This search uses PBE in GPAW to calculate the band gap of 14 crystals of space group R3, one at a time, until one comes to 0.449 eV within 0.100 eV.

Each candidate's mean nearest-neighbour distance is available from earlier work, summarised here:

| candidate | mean nearest-neighbour distance (Å) |
|---|---|
| NbAlCd2S6 | 2.413 |
| CoNi3Sn4 | 2.650 |
| LuY3O6 | 2.224 |
| Pd4Si3Ge | 2.575 |
| Y2AlInO6 | 2.042 |
| Co3PtSi4 | 2.371 |
| Hf2FeCuO6 | 2.050 |
| Al8AsP7 | 2.349 |
| Ag3SI | 2.658 |
| Ca3SiGe5 | 2.693 |
| ZnCdSi2O6 | 1.859 |
| Si3C3N8 | 1.449 |
| Li2NbVS6 | 2.304 |
| Co4Si3Ge | 2.338 |

Earlier results for crystals of space group R3 show that those with a larger mean nearest-neighbour distance mostly have a smaller band gap, which helps guide the choice.

1. The search opens with Co3PtSi4, and the result is 0.000 eV.
2. That is too low, so a crystal with a smaller mean nearest-neighbour distance is next: Li2NbVS6, whose mean nearest-neighbour distance is 2.304 Å. It gives 0.545 eV.

This crystal meets the target, so the search is done.